Aim: find the share of Ge replaced by Si at which In2Ge2O7 (Fd-3m) has a formation energy of -1.7070 eV/atom, within 0.0300 eV/atom. Calculations with PBE in Quantum ESPRESSO. Available settings for the runs: 0, 25, 50, 75 and 100 %. No other values can be run.

Starting at 75 %, the result is -1.9844 eV/atom. Result too low, direction unknown from one point. Run at 100 % gives -2.1135 eV/atom. The last two runs, joined by a straight line, put the target near 21 %. At 25 %, the nearest setting, the result is -1.7181 eV/atom. That meets the target -1.7070 eV/atom within tolerance. Search stopped after three runs.